A crystal with a minimum direct gap of 0.99 eV (tolerance 0.20 eV) is sought among 13 crystals of space group C2/m. Each candidate is calculated in turn, using PBE+D4 in CP2K 2026.2. For reference, the volume per atom of each candidate, known from previous calculations, is tabulated here.

```
candidate   volume per atom (Å³)
K4LiInF8                  17.091
Sb2S3                     23.781
GaBiO3                    13.598
As2S3                     20.343
LiPH2O2                   12.438
K4LiGaF8                  15.604
AuBiCl4                   28.836
Mg3Zn2O5                   9.809
NaLi2Bi3S6                21.949
Ba4P2ClF                  32.926
CuBiCl4                   25.504
LiBiCl4                   25.718
AgBiCl4                   27.530
```

Previous results show that, for crystals of space group C2/m, the volumes per atom and minimum direct gaps mostly move in opposite directions: a larger volume per atom goes with a smaller minimum direct gap. The choice was made accordingly.

1. The search begins with GaBiO3, which gives 1.74 eV.
2. To bring the value down, K4LiInF8 is calculated (volume per atom 17.091 Å³, larger): 3.91 eV.
3. Departure from the rule of thumb at K4LiInF8: the result moved away from the target. More than the volume per atom is involved. The search is continued. Since the result is too high, AgBiCl4 follows, its volume per atom being larger at 27.530 Å³. It gives 1.69 eV.
4. Linear estimate: volume per atom about 30.822 Å³. The closest remaining candidate is AuBiCl4, at 28.836 Å³. Result: 1.10 eV.

This matches the target within the tolerance, and the search ends with this crystal.